Finding the thickness of a film with (10-10) faces that gives AlN (P6_3/mmc) a chosen mean nearest-neighbour distance

For AlN (P6_3/mmc) we are looking for the thickness of a film with (10-10) faces that gives a mean nearest-neighbour distance of 1.893 Å, with a tolerance of 0.001 Å. The calculations use PBEsol in VASP. The settings we can run are 8.6, 11.4, 14.3 and 17.2 Å, and those are the only ones available to us.

A first run at 8.6 Å gives 1.885 Å. Starting at the edge of the available settings gave a value below what we want. Nothing lies past that edge, so the search can only continue inward, with 14.3 Å. That run gives 1.893 Å. Close enough, so no further runs are needed.